Using PBEsol in VASP, we look for the pressure at which Sr2ZrHfO6 (Pmm2) has a density of 6.42 g/cm³, give or take 0.02 g/cm³. Calculations are available only at the following settings: 0, 3, 6, 9 and 12 GPa.

Our first setting is 6 GPa. The result is 6.66 g/cm³.

The next run uses 0 GPa. It was chosen because the value so far is too high and because pressure raises the density. The result is 6.43 g/cm³.

Since this is close enough to 6.42 g/cm³, within the tolerance, no further runs are needed. The search took two runs in total.